This search looks for the pressure that gives Rb3Na2Br5 (I4/mmm) a change in volume per atom of -13.644 %, allowing 1.000 %. All runs are done in SevenNet with SevenNet-l3i5. Runs are possible only at the following settings: 2, 4, 6 and 8 GPa.

The search starts at 8 GPa, which gives -26.572 %. Because the starting setting lies at the edge of the range and its result is too low, the remaining settings all lie on one side. Of these, 4 GPa is run next and yields -17.549 %.

Fitting a straight line to the last two results puts the target near 2.3 GPa. The run is made at 2 GPa, the nearest available setting, and gives -11.009 %. The search stops here without success. -13.644 % falls between the results for 2 GPa and 4 GPa, which are adjacent settings, and neither comes within the tolerance. The nearest value, -11.009 %, belongs to 2 GPa. Interpolating linearly gives about 2.8 GPa for the target.